# Matching a set formation energy within a group of crystals with the spinel structure

Calculations with LDA in Quantum ESPRESSO 7.5 search 10 crystals with the spinel structure for a formation energy of −0.4057 eV/atom, within 0.0900 eV/atom. One candidate is calculated at a time. The table lists the candidates with their mean nearest-neighbour distance. The values come from earlier calculations.

\begin{tabular}{lr}
\hline
candidate & mean nearest-neighbour distance (Å) \\
\hline
MgRh2O4 & 2.00 \\
CuRh2Te4 & 2.56 \\
Mg2TiO4 & 1.89 \\
V2InO4 & 2.03 \\
MnCo2O4 & 1.90 \\
Na2MoO4 & 1.93 \\
V2GaO4 & 1.86 \\
TiFe2O4 & 1.89 \\
CuRh2Se4 & 2.38 \\
V2AlO4 & 1.82 \\
\hline
\end{tabular}

Among crystals with the spinel structure, a larger mean nearest-neighbour distance mostly goes with a higher formation energy, according to earlier results. The search made use of this.

The search starts with V2AlO4. The result is −2.7110 eV/atom. The result is below the target. So the next candidate has a larger mean nearest-neighbour distance: CuRh2Se4, at 2.38 Å. It gives −0.4023 eV/atom. The crystal meets the condition. The search took two runs.